### Adjusting number of layers to reach a target minimum direct gap in B2O3 (R-3c)

The question is at which number of layers the minimum direct gap of B2O3 (R-3c) reaches 6.865 eV, within 0.050 eV. Calculations with r2SCAN+rVV10 in VASP are used to answer it. It should be recorded that runs were possible at 1, 2, 3 and 4 layers and at no other settings.

Starting at 3 layers, the calculation yielded 6.077 eV. The value falls short of the target, and one run alone does not indicate the direction. A second run at 2 layers gave 6.329 eV. The target was approached but not reached. The next run was therefore made further along, at 1 layer, and it gave 6.890 eV. The target is thus met within the tolerance, and the search concludes.